The aim is to determine the biaxial strain in the (001) plane at which the product of resistivity and mean free path of MgNi3C (Pm-3m) reaches 10.91 ×10⁻¹⁶ Ω m² to within 0.02 ×10⁻¹⁶ Ω m². The question is addressed through calculations with PBEsol in VASP. Runs were possible at -3, -2, -1 and 0 % only, and the discussion below is confined to these settings.

As a starting point, the calculation at 0 % gives 11.04 ×10⁻¹⁶ Ω m².

The value obtained at the extreme setting used first is too high. This leaves only the settings on one side to be examined, beginning with -2 %, for which the calculation gives 10.72 ×10⁻¹⁶ Ω m².

From the last two runs, a linear estimate gives about -0.8 %. Of the available settings, -1 % lies closest, and it yields 10.92 ×10⁻¹⁶ Ω m².

With this result, the target of 10.91 ×10⁻¹⁶ Ω m² is met within the tolerance, and the search concludes after three runs.